Which biaxial strain in the (0001) plane gives Si3Ge (P3m1) a band gap of 0.855 eV, within 0.008 eV? Runs with TASK in GPAW settle this. Structural relaxation had been carried out beforehand with r2SCAN. Restrict the search to -3, -2, -1 and 0 %, since these are the only settings at which runs can be carried out.

Starting at -3 %, the calculation gives 0.741 eV. Since the first run was already at an end of the range and came out too low, all remaining settings lie on one side. -1 % is next and gives 0.907 eV. A straight line through the last two runs reaches the target at about -1.6 %. The nearest available setting is -2 %, which gives 0.850 eV. The result agrees with the target of 0.855 eV within the tolerance, so no further runs are needed.

For reference, all of the runs are set out below in the order in which they were made.

| strain (%) | band gap (eV) |
|---|---|
| -3 | 0.741 |
| -1 | 0.907 |
| -2 | 0.850 |